### Se2C (Pa-3): the pressure needed for a target volume per atom

Target: a volume per atom of 26.9 Å³, within 0.2 Å³, for Se2C (Pa-3). Setting varied: pressure. Method: r2SCAN+rVV10 in VASP 6.6.1. Only the settings 0, 0.5, 1, 1.5 and 2 GPa can be computed.

The first run, at 0 GPa, gives 29.5 Å³. The current value is too high, and pressure lowers the volume per atom. This points to 1 GPa as the next setting. It gives 26.8 Å³.

The result lies close enough to 26.9 Å³, within the tolerance, and the search is complete. Between the runs, interpolation gives about 0.963 GPa for a value of exactly 26.9 Å³.